Target: a mean nearest-neighbour distance of 2.0073 Å for Sc2TiBiO6 (R32), within 0.0005 Å. Variable: pressure. Method: PBE in VASP. Runs are possible only at the following settings: 0, 2, 4 and 6 GPa.

The first run, at 6 GPa, gives 2.0002 Å. The current value is too low. Since pressure usually brings the atoms closer together, the next run moves to 4 GPa, which gives 2.0038 Å. A straight line through the last two runs reaches the target at about 2.1 GPa. The nearest available setting is 2 GPa, which gives 2.0074 Å. The result matches 2.0073 Å within the tolerance. The search ends here.